## Crystals of space group Cm: matching a target minimum direct gap

Which of 14 crystals of space group Cm has a minimum direct gap of 2.152 eV, within 0.090 eV? Each candidate is calculated in turn. The calculations use LDA in CP2K. The geometries were not relaxed in these runs. They had been relaxed with r2SCAN before. The table below gives the known mean atomic mass of each candidate.

\begin{tabular}{lr}
\hline
candidate & mean atomic mass (u) \\
\hline
Si4Ge5Sn & 59.4 \\
AlGaB2N4 & 21.8 \\
ZrSnPb2O6 & 72.0 \\
Y2Sc3Al3N8 & 31.6 \\
YSc4InN6 & 39.0 \\
Al4As3P & 45.5 \\
YAl4Ga3N8 & 32.4 \\
Si2GeC5 & 23.6 \\
Al2GaInSb4 & 90.7 \\
YScInN3 & 48.5 \\
Al6AsP5 & 32.6 \\
Cd5Se2S3 & 81.6 \\
YSc2AlN4 & 32.7 \\
Al6GaP7 & 32.0 \\
\hline
\end{tabular}

Earlier results cover crystals of space group Cm. In them, a smaller minimum direct gap usually accompanies a higher mean atomic mass. That trend guides which candidate comes next.

The opening candidate is AlGaB2N4, with a result of 4.071 eV.

This lies above the target. The search moves to a higher mean atomic mass. The candidate is ZrSnPb2O6 (72.0 u), and it gives 2.393 eV.

Linear estimate: the target lies at a mean atomic mass of about 79.2 u. Among those left, Cd5Se2S3 is closest, with 81.6 u. It gives 0.499 eV.

In total, three runs were made. None produced the wanted crystal. Judging by the results and the guiding rule, the mean atomic mass sought lies between 72.0 u and 81.6 u. No remaining candidate has a mean atomic mass in that span. The closest value, 2.393 eV, belongs to ZrSnPb2O6.